### Reaching a set strain normal to the plane in SiSnC2 (P-4m2) by varying the biaxial strain in the (110) plane

Which biaxial strain in the (110) plane puts the strain normal to the plane of SiSnC2 (P-4m2) at 1.5 %, within 0.3 %? Calculations with MACE-MPA-0 in MACE 0.3.16 settle it. Runs are only available at -3, -1.5, +1.5 and +3 %.

A first run at +3 % gives -3.1 %. Since a crystal that is stretched in a plane usually gets thinner across it and the value so far is too low, +1.5 % is the next setting to try. It gives -1.6 %.

A linear estimate from the last two runs points to about -1.6 %, so I ran the nearest setting, -1.5 %: 1.6 %. That is within the tolerance, so the search stops here.